## Search over pressure for a target lattice parameter a in PbSb2O6 (R-3m)

This report covers a search for the pressure that gives PbSb2O6 (R-3m) a lattice parameter a of 10.49 Å within 0.01 Å, based on PBE calculations in VASP. Only 0, 1.5, 3 and 4.5 GPa are available as settings for the runs.

Starting at 0 GPa, the result is 10.58 Å.

The result so far is too high, and pressure usually shortens the lattice parameters. On that basis the search continues with 3 GPa, which returns 10.49 Å.

That meets the target of 10.49 Å within the set tolerance, so no further runs are needed.